The search covers 10 crystals of space group P4/mmm. Target: a maximum zone-centre phonon frequency without LO shift of 80.6 cm⁻¹, within 20.0 cm⁻¹. Each candidate is calculated in turn, with MACE-MPA-0 in MACE.

Known values of the mean nearest-neighbour distance, from earlier calculations, are as follows:

| candidate | mean nearest-neighbour distance (Å) |
|---|---|
| Ru2SiGe | 2.56 |
| Cs2NbSbO6 | 2.25 |
| Ni2AuSn | 2.71 |
| La2SnPbO6 | 2.26 |
| TiTaB2 | 2.27 |
| Sn2TeSe | 3.11 |
| ZrHfB2 | 2.44 |
| Ba2NbBiO6 | 2.28 |
| ScAlN2 | 2.17 |
| Fe2NiRu | 2.50 |

Earlier results for crystals of space group P4/mmm show a trend. Those with a larger mean nearest-neighbour distance mostly have a lower maximum zone-centre phonon frequency without LO shift. This guides the choice. The first candidate is TiTaB2. Its maximum zone-centre phonon frequency without LO shift comes out at 566.4 cm⁻¹. The result is too high. Next is Sn2TeSe, with a larger mean nearest-neighbour distance (3.11 Å). It gives 81.5 cm⁻¹. The result matches 80.6 cm⁻¹. This crystal is the answer.